Selecting from crystals that contain bismuth by volume per atom

Using PET-OMat-S in UPET 0.3.1, we calculate the volume per atom of 13 crystals that contain bismuth one at a time until one reaches 30.447 Å³, within 0.800 Å³. The table below gives the mean atomic mass of each candidate, which is already known.

```
candidate           mean atomic mass (u)
BiVO4 (Cmmm)                        54.0
Bi3As (Cm)                         175.5
GaGeBiS4 (I-4m2)                    68.5
FeBiSO2 (P4mm)                      65.8
Cs3Bi (Fm-3m)                      151.9
Cu3Bi (Fm-3m)                       99.9
Na3BiO4 (I-42m)                     42.7
ScRu2BiO6 (P4/mmm)                  55.2
Cr2BiAsO6 (R3)                      48.4
BiSbTe2S (R3m)                     123.6
AuBiSe2 (R-3m)                     141.0
Ca4Bi2O (I4/mmm)                    84.9
Sc2FeBiO6 (Cm)                      45.1
```

Earlier results for crystals that contain bismuth show that those with a higher mean atomic mass mostly have a larger volume per atom, and we use this to guide the choice of the next candidate.

The search starts with BiVO4, for which the result is 13.335 Å³.

Since the result is below the target, we turn to a crystal with a higher mean atomic mass, namely BiSbTe2S (123.6 u). It gives 30.199 Å³.

We have therefore found the crystal in question and can stop here.